Search among cadmium vacancies for a target defect formation energy

The aim is to find, among 11 cadmium vacancies, one with a defect formation energy of 3.075 eV, within 0.050 eV. Candidates are calculated one after the other with PET-OMat-S in UPET.

Earlier calculations give the outward shift of the neighbours of each candidate:

```
candidate    crystal structure                                      defect  mean outward shift of neighbours (Å)
MgCd3HgTe5                Imm2  Cd vacancy (site 2 of 3), cell of 29 atoms                                -0.183
Cd8TeSe7                    Cm  Cd vacancy (site 7 of 8), cell of 31 atoms                                -0.098
Zr5CdPb3              P6_3/mcm                Cd vacancy, cell of 35 atoms                                -0.097
CdSe                  wurtzite                Cd vacancy, cell of 35 atoms                                -0.163
MgCdTe2                   P3m1                Cd vacancy, cell of 35 atoms                                -0.199
Zn2Cd4Se3S3               P3m1  Cd vacancy (site 4 of 4), cell of 35 atoms                                -0.038
Cd2SeS                    P3m1  Cd vacancy (site 3 of 6), cell of 35 atoms                                -0.149
Mg2ZnCd2Te5                 Cm  Cd vacancy (site 1 of 2), cell of 29 atoms                                -0.207
MgCd2S3                   P3m1  Cd vacancy (site 1 of 2), cell of 23 atoms                                -0.023
Zn3Cd2SeS4                 R3m  Cd vacancy (site 2 of 2), cell of 29 atoms                                -0.176
Zn2Cd2SeS3                P3m1  Cd vacancy (site 1 of 2), cell of 31 atoms                                -0.063
```

Previous results on cadmium vacancies indicate that the defect formation energy is mostly higher when the outward shift of the neighbours is larger. This trend directs the search. Run 1: the Cd vacancy in CdSe, with a defect formation energy of 2.969 eV. Too low. A crystal with a larger outward shift of the neighbours is chosen, the Cd vacancy in Cd2SeS (-0.149 Å), and gives 3.087 eV. This matches 3.075 eV within the tolerance. The search ends here.